The task is to find the biaxial strain in the (0001) plane at which HfSe2 (CdI2 type) has a mean nearest-neighbour distance of 2.658 Å, within 0.001 Å. For this, calculations are made with PBE+D3(BJ) in GPAW. It should be kept in mind that runs are possible at -1.5, -0.75, 0, +0.75 and +1.5 % and at no other settings.

To begin with, a calculation is made at 0 %. It gives 2.669 Å.

A value that is too high has been obtained. As stretching a crystal usually moves its atoms apart, the next run is made at -1.5 %. This run yields 2.658 Å.

The result is close enough to the target, 2.658 Å, and no further runs are needed. In total, two runs were made.